**Picking a crystal with a given formation energy from crystals of space group P312**

Using MACE-MPA-0 in MACE, we calculate the formation energy of 11 crystals of space group P312 one by one until one comes within 0.09 eV/atom of -2.43 eV/atom.

Earlier calculations give the mean nearest-neighbour distance for each candidate:

```
candidate,mean nearest-neighbour distance (Å)
TaPbAsO6,1.9731
CaBiAsO6,1.9682
Hf4CS2N,2.3683
Ag2SnBiAsS6,2.6783
Ti3O,2.1169
NbAl10W,2.7396
SrBiAsO6,1.9850
CaNbAsO6,1.9461
BaNbSbO6,2.1013
PbBiSbO6,2.1042
BaBiAsO6,2.0066
```

The choice is guided by a trend seen in earlier results for crystals of space group P312: the ones with a larger mean nearest-neighbour distance mostly have a higher formation energy.

The first candidate is Ti3O, and its formation energy comes out as -1.46 eV/atom. That is too high, so we pick a crystal with a smaller mean nearest-neighbour distance next: CaBiAsO6, whose mean nearest-neighbour distance is 1.9682 Å. It gives -1.71 eV/atom. That is too high. The next candidate, CaNbAsO6, has a smaller mean nearest-neighbour distance (1.9461 Å) and gives -2.38 eV/atom. This is close enough to the target of -2.43 eV/atom, so the search ends with this crystal after three runs.